## Tuning the volume per atom of MnFe3CoNi3 (Pmm2) by pressure

For MnFe3CoNi3 (Pmm2), we need the pressure at which its volume per atom comes to 11.31 Å³ within 0.03 Å³. We find it with MEAM runs in LAMMPS. Only the settings 0, 3, 6 and 9 GPa are available for runs.

The first run, at 0 GPa, gives 11.48 Å³. Next comes 6 GPa, chosen because pressure lowers the volume per atom and the value so far is too high. This run gives 11.12 Å³. Linearly, the last two runs point to about 2.8 GPa. Running at 3 GPa, the nearest available, yields 11.29 Å³. Since this falls within the tolerance, no further run is needed.